The question here is at which pressure the volume per atom of HfTi2MoSi4 (Pmm2) reaches 14.9 Å³, within 0.1 Å³. Calculations with PBE in VASP answer it. Since the calculations can only be done at 0, 2, 4 and 6 GPa, the question really comes down to which of these settings gets closest.

At 6 GPa, the starting point, the result is 14.7 Å³. The current result is too low, and pressure lowers the volume per atom. Putting those two together, the next setting to try was 4 GPa. It gave 14.9 Å³. Since this is within the tolerance, the search is finished, with two runs in total.